Among 11 films with (11-20) faces, one with an ionisation energy of 4.9 eV (tolerance 0.1 eV) is sought. Candidates are calculated one by one using HSE06@PBE in GPAW. Prior to these calculations, all structures had been relaxed with PBEsol.

The candidates and their band gaps, as obtained in earlier calculations, are listed here.

| candidate | crystal structure | film | band gap (eV) |
|---|---|---|---|
| ZnCd2Te2Se(11-20) | P3m1 | 4.4 Å | 2.769 |
| LiInAsCl(11-20) | R3m | 8.4 Å | 2.327 |
| Tl3AsSe3(11-20) | R3m | 14.7 Å | 1.334 |
| LuYO3(11-20) | P3m1 | 7.2 Å | 4.335 |
| InTlS2(11-20) | R-3m | 5.8 Å | 1.603 |
| MgCd2AsP(11-20) | P3m1 | 8.4 Å | 0.638 |
| KLuF4(11-20) | R-3m | 3.9 Å | 8.780 |
| CdS(11-20) | wurtzite | 8.2 Å | 2.802 |
| AlGaIn2O6(11-20) | R-3 | 10.5 Å | 3.007 |
| SnC(11-20) | wurtzite | 5.3 Å, H-capped | 3.842 |
| BaZrS3(11-20) | P3m1 | 8.9 Å | 2.692 |

Guiding rule, from earlier results for films with (11-20) faces: the band gap and the ionisation energy mostly rise together, so a larger band gap points to a higher ionisation energy.

Starting with LiInAsCl(11-20), the calculated ionisation energy is 5.7 eV. This is too high, so a crystal with a smaller band gap is next: Tl3AsSe3(11-20), with 1.334 eV. It gives 5.0 eV. This crystal meets the target, and no further candidates need to be checked.